The task was to find which of 8 crystals of the CsCl type had a degree of spin polarisation near the Fermi level of 22 %, within 2 %. The degree of spin polarisation near the Fermi level was calculated with vdW-DF-cx in SIESTA for one candidate at a time.

For each candidate, the mean nearest-neighbour distance was available from previous calculations. These values are listed here.

```
candidate  mean nearest-neighbour distance (Å)
HfV                                       2.84
VFe                                       2.47
CoRu                                      2.51
FeNi                                      2.44
MnNi                                      2.50
MnCo                                      2.44
FeRu                                      2.54
FeRh                                      2.58
```

Earlier results for crystals of the CsCl type showed that those with a larger mean nearest-neighbour distance mostly had a lower degree of spin polarisation near the Fermi level, and this guided the choice of candidates. The first candidate was MnNi, whose degree of spin polarisation near the Fermi level came out at 64 %. The result was above the target, and we moved to a larger mean nearest-neighbour distance with HfV (2.84 Å), which gave 21 %. This crystal met the requirement, and no further candidates were checked.